Shear strain between [100] and [001] needed for a given band gap in Ca4Bi2O (I4/mmm)

This entry records a search for the shear strain between [100] and [001] at which Ca4Bi2O (I4/mmm) attains a band gap of 0.71 eV to within 0.01 eV, using PBEsol in the unnamed plane-wave code. Calculations for this entry are available only at 0, +1.5, +3 and +4.5 %.

At 0 %, the starting point, the calculation yields 0.73 eV.
Too high at the extreme setting, so the next run moves inward. At +3 % the result is 0.67 eV.
Taking a straight line through the previous two runs, the target falls at about +1.0 %, and the closest setting that can be used, +1.5 %, produces 0.70 eV.
This result lies within the tolerance, and the search ends.